At which pressure does the lattice parameter c of TiTaRu2 (P4/mmm) come to 6.2086 Å, within 0.0030 Å? This is determined with PBEsol in SIESTA 5.4.2. No settings other than 0, 2, 4 and 8 GPa were considered in the runs.

At 0 GPa, the first run yields 6.2589 Å. The result is too high, and pressure usually shortens the lattice parameters. The next setting is therefore 2 GPa, for which 6.2417 Å is obtained. A straight line through the last two runs reaches the target at about 5.8 GPa. The nearest available setting, 4 GPa, gives 6.2315 Å. From the last two runs, a straight line suggests about 8.5 GPa. The closest setting available is 8 GPa, which yields 6.2075 Å. The target is thus met within the tolerance after four runs.